At what pressure does the density of Ge3Te2Se (C2/m) come to 6.49 g/cm³, to within 0.02 g/cm³? I looked for it with r2SCAN, run in VASP. The runs are limited to 0, 1, 2, 3 and 4 GPa.

Starting at 0 GPa, I got 6.09 g/cm³. The current value is too low. The relevant fact here is that pressure raises the density. Following it, the next setting is 2 GPa. That run gives 6.30 g/cm³. Drawing a straight line through the last two points puts the target near 3.8 GPa. The nearest setting I can use is 4 GPa. It gives 6.49 g/cm³. That is within the tolerance, so the search stops here.